The goal is the share of W replaced by Zr that brings the lattice parameter b of W3Mo (Cmmm) to 4.486 Å, within 0.004 Å. We calculate with MACE-MPA-0 in MACE 0.3.16. For this question, the data set offers runs at 0, 4.17, 8.33 and 16.67 % and nowhere else.

At 16.67 %, the first calculation yields 4.564 Å.

A value that is too high at the outermost setting leaves only one direction open. The search therefore tries 4.17 % next and obtains 4.504 Å.

A straight line through the two latest runs hits the target at roughly 0.4 %. At 0 %, the nearest available setting, the result is 4.484 Å.

This value falls within the tolerance of the target, so the search ends here after three runs.